# Finding the biaxial strain in the (0001) plane that gives SiO2 (P3_221) a chosen minimum optical phonon frequency

The aim of this experiment is to find the biaxial strain in the (0001) plane at which SiO2 (P3_221) has a minimum optical phonon frequency of 104 cm⁻¹, with a tolerance of 1 cm⁻¹. The runs use non-SCC DFTB in DFTB+ 25.1. We can perform runs at -1, 0, +1 and +2 %, but at no other settings.

We begin at 0 %, which yields 111 cm⁻¹. Since the result is too high and the direction of change is not yet known, a second setting, +1 %, is tested. It gives 104 cm⁻¹. With this the target of 104 cm⁻¹ is met within the tolerance, and the search is complete.